The task is to identify which of 10 crystals of the CdI2 type has a density of states near the Fermi level of 0.32 states/eV per atom, within 0.02 states/eV per atom. The density of states near the Fermi level is calculated with PBE in the unnamed plane-wave code, one candidate at a time. Earlier calculations provide the mean nearest-neighbour distance for every candidate, as given in the following table.

```
candidate,mean nearest-neighbour distance (Å)
Pd2Rh,2.736
PdTe2,2.735
Ag2F,2.505
Ti2O,2.143
In2F,2.704
BaSi2,2.735
PtTe2,2.726
Li2F,2.043
TaW2,2.780
PtBi2,2.795
```

Among crystals of the CdI2 type, a larger mean nearest-neighbour distance has in earlier results mostly gone with a higher density of states near the Fermi level, and the selection is guided accordingly. PdTe2 is calculated first. Its density of states near the Fermi level is 0.50 states/eV per atom. This is too high, so a crystal with a smaller mean nearest-neighbour distance is taken next. The choice is In2F, with a mean nearest-neighbour distance of 2.704 Å, and it gives 0.31 states/eV per atom. This crystal therefore meets the target of 0.32 states/eV per atom, and the search concludes after two runs.